### Search among sheets that contain indium for a target band gap

The aim is to find, among 10 sheets that contain indium, one with a band gap of 1.1 eV, within 0.1 eV. Candidates are calculated one after the other with PBE+D4 in CP2K 2026.2. Earlier calculations give the mean nearest-neighbour distance of each candidate:

| candidate | form | mean nearest-neighbour distance (Å) |
|---|---|---|
| InBi2SbS6 | single layer | 2.666 |
| InSbSe3 | 2 layers | 2.779 |
| In2SeS | single layer | 2.604 |
| InSe | turned 180°, Se over In | 2.668 |
| GaInSeS | single layer | 2.516 |
| InBi2SbTe6 | single layer | 3.019 |
| In2S3 | single layer | 2.503 |
| InTe | single layer | 2.824 |
| In4TeSe2S | single layer | 2.649 |
| In2Te3 | single layer | 2.937 |

Previous results on sheets that contain indium indicate that the band gap is mostly smaller when the mean nearest-neighbour distance is larger. This trend directs the search.

First, In4TeSe2S is calculated. Result: 1.3 eV.

Above target, so the next candidate is InSe, with a larger mean nearest-neighbour distance of 2.668 Å. It gives 1.1 eV.

The crystal meets the criterion, so no further candidate is needed. Total: two runs.